Calculations with VASP 6.6.1 at the HSE06+D3(BJ) level were used to find the pressure for which the band gap of InN (wurtzite) lies within 0.020 eV of 1.200 eV. The geometry of each crystal comes from a prior relaxation with PBEsol. Only a fixed set of settings could be run, namely 0, 5, 10, 15 and 20 GPa.

A first run at 0 GPa resulted in 0.755 eV. Since the first result, taken at the outermost setting, was too low, only one direction was left to explore. The next run used 5 GPa and returned 0.892 eV. A linear estimate from the last two results puts the target near 16.2 GPa. I used the closest available setting, 15 GPa, which gave 1.108 eV. According to a linear estimate, the target lies at about 19.3 GPa. The run at 20 GPa, as close to this as the settings allow, gave 1.197 eV. Since this value lies within the tolerance, no further runs were needed, and the search took four runs in total.

For reference, every run mentioned in this article appears in the table below, in the sequence in which it was made.

```
pressure (GPa)  band gap (eV)
0                       0.755
5                       0.892
15                      1.108
20                      1.197
```